We want to find the strain along [0001] under uniaxial stress at which SiC (P6_3mc) has a mean nearest-neighbour distance of 1.8563 Å, give or take 0.0010 Å. The runs use PBEsol in VASP. Only the following settings are available for runs: -3, -2, -1 and 0 %.

To begin, we calculate at 0 %. The result is 1.8856 Å. The current result is too high. It is known that stretching a crystal usually moves its atoms apart, so the search continues with -1 %. This gives 1.8791 Å. The direction is right and the step was too short. Going on to -2 %, we get 1.8673 Å. Drawing a straight line through the last two points puts the target near -2.9 %. We run at -3 %, the closest setting we can use, and get 1.8562 Å. This meets the target within the tolerance. The search took four runs in total.